The aim was to find which of 16 films with (111) faces had a surface energy of 1.440 J/m², within 0.050 J/m². The surface energy was calculated for one candidate at a time with EAM in LAMMPS.

The mean nearest-neighbour distance of each candidate was known from earlier calculations and is listed below.

```
candidate	crystal structure	film	mean nearest-neighbour distance (Å)
TaCo3(111)	Cu3Au type	10.5 Å	2.55
Au3Pt(111)	Cu3Au type	4.7 Å	2.66
Co3W(111)	Cu3Au type	8.3 Å	2.47
Ni(111)	fcc	16.2 Å	2.48
Al3Ag(111)	Cu3Au type	9.3 Å	2.82
Fe3Pd(111)	Cu3Au type	4.3 Å	2.56
Pd(111)	fcc	6.7 Å	2.70
Cu(111)	fcc	12.4 Å	2.54
Au3Pd(111)	Cu3Au type	7.1 Å	2.78
TaAg3(111)	Cu3Au type	9.6 Å	2.73
Al3Ni(111)	Cu3Au type	13.3 Å	2.64
Ag3Pt(111)	Cu3Au type	6.9 Å	2.76
Ag3Pd(111)	Cu3Au type	4.7 Å	2.73
Ti3Ag(111)	Cu3Au type	7.1 Å	2.89
Cu3Au(111)	Cu3Au type	6.4 Å	2.57
PdPt3(111)	Cu3Au type	6.9 Å	2.69
```

Earlier data on films with (111) faces linked a larger mean nearest-neighbour distance with a lower surface energy in most cases. This relation, limited to films with (111) faces, directed the search.

The first calculation, for Ti3Ag(111), returned 1.196 J/m². Below target, so the search moved to a smaller mean nearest-neighbour distance: Al3Ag(111) (2.82 Å) gave 0.953 J/m². With Al3Ag(111) the result moved away from the target, contrary to the rule of thumb. More than the mean nearest-neighbour distance was involved, so the search went on. Since the value fell short of the target, Au3Pt(111) was chosen for its smaller mean nearest-neighbour distance of 2.66 Å. Its result was 0.534 J/m². The rule of thumb failed for Au3Pt(111), whose result lay further from the target. The mean nearest-neighbour distance was therefore not the whole story, and the search proceeded. Since the value fell short of the target, Co3W(111) was chosen for its smaller mean nearest-neighbour distance of 2.47 Å. Its result was 1.694 J/m². A straight line through the last two results put the target at a mean nearest-neighbour distance of about 2.51 Å. Of the remaining candidates, Ni(111) came nearest (2.48 Å) and gave 1.436 J/m². With this result inside the tolerance, the crystal was identified and no further candidates were examined. The search used five runs.